**Tuning the density of In4As2PN (R3m) by strain along [0001] under uniaxial stress**

Using VASP 6.6.1 with PBE, runs at several values of the strain along [0001] under uniaxial stress are made until the density of In4As2PN (R3m) is within 0.006 g/cm³ of 5.450 g/cm³. Runs are available only at the following settings: -4.5, -3, -1.5 and 0 %.

At 0 %, the starting point, the result is 5.380 g/cm³. So far the result is too low. It is known that stretching a crystal usually lowers its density, which points the search toward -3 %. That run gives 5.454 g/cm³. With 5.454 g/cm³ at -3 %, the target of 5.450 g/cm³ is met, after two runs in total.